## Searching crystals of space group I-42m for a target maximum atomic spin moment

Using r2SCAN in VASP, I calculate the maximum atomic spin moment of 9 crystals of space group I-42m one at a time until one gives 2.196 μB within 0.050 μB. The table gives the density of states near the Fermi level of each candidate, taken from earlier calculations.

<table>
<tr><th>candidate</th><th>DOS within 0.2 eV of the Fermi level (states/eV per atom)</th></tr>
<tr><td>BaRu2PbO6</td><td>0.3</td></tr>
<tr><td>SrRu2PbO6</td><td>0.3</td></tr>
<tr><td>RbV2SbO6</td><td>0.4</td></tr>
<tr><td>CoCu2PbSe4</td><td>0.3</td></tr>
<tr><td>BaCaRu2O6</td><td>0.3</td></tr>
<tr><td>CoCu2SnSe4</td><td>0.1</td></tr>
<tr><td>CoCu2GeSe4</td><td>0.1</td></tr>
<tr><td>RbV2BiO6</td><td>0.3</td></tr>
<tr><td>CoCu2GeTe4</td><td>0.2</td></tr>
</table>

In earlier results for crystals of space group I-42m, the maximum atomic spin moment mostly falls as the density of states near the Fermi level rises, so a higher density of states near the Fermi level points to a smaller maximum atomic spin moment. I picked candidates on that basis.

I start with CoCu2SnSe4, whose maximum atomic spin moment comes out at 2.334 μB. That is too high, so I take a crystal with a higher density of states near the Fermi level next: CoCu2GeTe4, with 0.2 states/eV per atom. It gives 2.210 μB. So this crystal is the one I was looking for, found after two runs.